Maximum zone-centre phonon frequency without LO shift across crystals of space group I4/mmm

This entry looks for a maximum zone-centre phonon frequency without LO shift of 232.69 cm⁻¹, to within 20.00 cm⁻¹, among 14 crystals of space group I4/mmm, calculating one candidate at a time with PBEsol in the unnamed code. From earlier runs, the mean nearest-neighbour distance of each candidate is as follows.

| candidate | mean nearest-neighbour distance (Å) |
|---|---|
| ZrRu2Si2 | 2.484 |
| RbSe2 | 2.631 |
| NiAuSn | 2.664 |
| Hf2TiVN4 | 2.169 |
| K2Na2I2O | 2.583 |
| ThFe2Si2 | 2.434 |
| ThCu2Ge2 | 2.573 |
| Ti4CN2 | 2.065 |
| Li4CuF5 | 1.985 |
| Mo2Pb3O7 | 2.126 |
| K2MgH4 | 2.220 |
| ThRu2Si2 | 2.545 |
| Hf3C2N | 2.278 |
| Ta2CuRu | 2.745 |

Earlier results for crystals of space group I4/mmm show that those with a larger mean nearest-neighbour distance mostly have a lower maximum zone-centre phonon frequency without LO shift. This guides the choice among the candidates. Starting with RbSe2, the result is 317.41 cm⁻¹. Too high. Next is Ta2CuRu, which has a larger mean nearest-neighbour distance (2.745 Å), giving 222.97 cm⁻¹. Found it. This crystal meets the tolerance after two runs.